### Finding the strain along [100] under uniaxial stress at which TaNbMoP3 (Amm2) reaches a wanted mean nearest-neighbour distance

The task is to find the strain along [100] under uniaxial stress that brings the mean nearest-neighbour distance of TaNbMoP3 (Amm2) to 2.482 Å within 0.001 Å. I use r2SCAN in VASP for each run. For the calculations, I am limited to -2, -1, 0, +1 and +2 %.

Starting at 0 %, I get 2.492 Å.

With the value too high, I use the fact that stretching a crystal usually moves its atoms apart and pick -2 % next. This gives 2.482 Å.

This satisfies the tolerance, so no further run is needed.